The question is at which biaxial strain in the (001) plane the band gap of SnPbO3 (Amm2) reaches 1.25 eV, within 0.01 eV. I answered it with PBEsol calculations in VASP 6.6.1. You can't pick an arbitrary value here. Runs are possible only at -3.6, -2.4, -1.2 and 0 %.

The first run, at -3.6 %, gives 1.40 eV.

Too high on the first try, and that try was already at one end of the range. So the remaining candidates all lie on one side, and the next run uses -1.2 %, giving 1.25 eV.

That is within the tolerance, so the search stops here.